At what biaxial strain in the (001) plane does the mean nearest-neighbour distance of CdCu2SnSe4 (I-42m) come to 2.5059 Å, within 0.0010 Å? Calculations with PBE in VASP 6.6.1 answer this. The available settings are limited to 0, +1, +2 and +3 %.

Starting at 0 %, the result is 2.4992 Å. Our current value is too low, and stretching a crystal usually moves its atoms apart. The search therefore moves to +1 %, which gives 2.5062 Å. The result is close enough to the target, so we are done after two runs.